The aim here is to find the strain along [001] under uniaxial stress that gives Si2GeO6 (C222) a minimum direct gap of 5.04 eV within 0.01 eV. All calculations were done with r2SCAN in VASP. The structures used here are those obtained from an earlier relaxation with PBE. Only -2, -1, 0, +1 and +2 % can be used as settings.

A first run at -2 % results in 5.07 eV.

First run: an extreme setting, and the value is too high. There is nothing further out in that direction, so the search moves the other way. 0 % gives 5.01 eV.

A linear estimate from the last two points gives about -1.0 %, so I chose the nearest available setting, -1 %. This yields 5.04 eV.

That is close enough to the target of 5.04 eV, and no further runs were needed.